Search over biaxial strain in the (110) plane for CsAu (CsCl type). Goal: density 7.646 g/cm³ ± 0.030 g/cm³. Each run uses PBEsol in Quantum ESPRESSO 7.5. The available settings are limited to -2.4, -1.2, 0, +1.2 and +2.4 %.

Run 1 at +2.4 % yields 7.421 g/cm³.

The result so far is too low, and stretching a crystal usually lowers its density. This points to +1.2 %, which gives 7.542 g/cm³.

The last two runs, joined by a straight line, put the target near +0.2 %. The run at 0 %, the closest setting available, gives 7.664 g/cm³.

This is within tolerance. The search ends.